The question is which of 9 crystals that contain beryllium has an effective electron mass of 0.70 mₑ, within 0.02 mₑ. The effective electron mass is calculated for one candidate at a time with PBE in the unnamed code.

The band gap values below come from earlier calculations, one for each candidate.

```
candidate      structure  band gap (eV)
Be2AlGa3O8            Pm           2.97
ZnBe3Se3S            R3m           2.64
Be2CdHgS4           P3m1           1.13
MgBe3O4             P3m1           4.68
Zn6Be4Te6SeS3         Pm           0.53
BeSO4              F-43m           6.09
ZnBe2Cd3Se5S        P3m1           0.70
Zn3Be2Te3Se2         R3m           0.82
SrBeO2              Cmcm           3.62
```

In crystals that contain beryllium, the band gap and effective electron mass have tended to move together in earlier results: a larger band gap mostly means a larger effective electron mass. That guides the search.

First up is Be2CdHgS4, and its effective electron mass is 0.19 mₑ.

This is too low. Going to a larger band gap leads to MgBe3O4, at 4.68 eV, which gives 0.66 mₑ.

That is too low, so the next candidate should have a larger band gap: BeSO4, with 6.09 eV. It gives 0.69 mₑ.

With this result the crystal counts as a match for 0.70 mₑ, and no further candidates need to be checked.